## Which pressure gives NbSe2F (Amm2) the wanted mean nearest-neighbour distance

This search finds the pressure that gives NbSe2F (Amm2) a mean nearest-neighbour distance of 2.2418 Å, within 0.0010 Å. Each run is a MACE-MPA-0 calculation in MACE. Calculations are available only at 0, 2, 4 and 6 GPa.

At 4 GPa, the first run yields 2.2317 Å. The current value is too low, and pressure usually brings the atoms closer together. This points to 0 GPa as the next setting. It gives 2.2514 Å. By a linear estimate the target lies at about 1.9 GPa. The run at 2 GPa, the nearest setting, gives 2.2420 Å. The result lies close enough to 2.2418 Å, within the tolerance, and the search is complete.

The table gives every run from this text, in order of execution.

| pressure (GPa) | mean nearest-neighbour distance (Å) |
|---|---|
| 4 | 2.2317 |
| 0 | 2.2514 |
| 2 | 2.2420 |